Sought: the strain along [111] under uniaxial stress at which the density of Rh (fcc) reaches 12.486 g/cm³, within 0.010 g/cm³. This is answered by calculations with HSE06 in the unnamed code. Runs are restricted to the settings -1.2, 0, +1.2 and +2.4 %.

At 0 %, the first result is 12.662 g/cm³. The value so far is too high. Since stretching a crystal usually lowers its density, +2.4 % was run next. It gave 12.486 g/cm³. The target of 12.486 g/cm³ is met within the tolerance. The search is complete after two runs.